The strain along [111] under uniaxial stress at which TaAg3 (Cu3Au type) reaches a given uniaxial stress

The runs below search for the strain along [111] under uniaxial stress that gives TaAg3 (Cu3Au type) a uniaxial stress of 3.16 GPa, allowing 0.30 GPa either way. They were done with PBE in VASP 6.6.1. The data set contains runs for -3, -1.5, +1.5 and +3 %, and for no other settings.

The search starts at -1.5 %, where the result is -1.65 GPa. So far the value is too low. It is known that more stretching needs more tensile stress. This points to +1.5 % as the next setting, and the run there gives 1.67 GPa. A straight line through the last two runs reaches the target at about +2.8 %. The nearest available setting is +3 %, which gives 3.35 GPa. Since this falls within the tolerance, the search is complete.

For reference, every run mentioned so far is collected in the following table in the order it was carried out.

| strain (%) | uniaxial stress (GPa) |
|---|---|
| -1.5 | -1.65 |
| 1.5 | 1.67 |
| 3 | 3.35 |